**Finding the biaxial strain in the (0001) plane that gives HfZnCdGeO6 (R3) the wanted density**

At which biaxial strain in the (0001) plane does HfZnCdGeO6 (R3) have a density of 7.60 g/cm³? We accept a deviation of 0.01 g/cm³. The calculations use PBE in VASP. Only the settings 0, +0.75, +1.5 and +2.25 % can be used for the runs.

We start at 0 %. The result is 7.66 g/cm³. With +1.5 % we get 7.54 g/cm³. We chose this setting because the last value was too high and stretching a crystal usually lowers its density. We draw a straight line through the last two results. It meets the target at about +0.75 %. We run at +0.75 %, the closest setting we have, and get 7.60 g/cm³. The result is within the tolerance. The search is done.

Here are all the runs, listed in the order in which they were done.

```
strain (%)  density (g/cm³)
0                      7.66
1.5                    7.54
0.75                   7.60
```